Which biaxial strain in the (10-10) plane gives ZnCdTeSe (P3m1) a volume per atom of 30.460 Å³, within 0.080 Å³? Runs with PBE in GPAW settle it. The available settings are -1.5, 0, +1.5 and +3 %, and no others.

A first calculation at +1.5 % yields 29.951 Å³. The value so far is too low. Since stretching a crystal usually gives it more volume, the next setting is +3 %, which gives 30.476 Å³. That meets the target 30.460 Å³ within the tolerance. Search complete after two runs. Interpolation between runs puts the exact value of 30.460 Å³ at about +2.95 %.